At which biaxial strain in the (0001) plane does the mean nearest-neighbour distance of CrC (WC type) reach 2.0171 Å, within 0.0010 Å? Calculations with PBE in CP2K answer this. Runs can only be done at -3, -2, -1 and 0 %. Nothing in between is available.

A first run at 0 % gives a value of 2.0385 Å. The value so far is too high. Since stretching a crystal usually moves its atoms apart, the next run moves to -2 %, which gives 2.0231 Å. A straight line through the two latest runs crosses the target at about -2.8 %. The run at -3 %, nearest to this, gives 2.0164 Å. This meets the tolerance, which ends the search after three runs.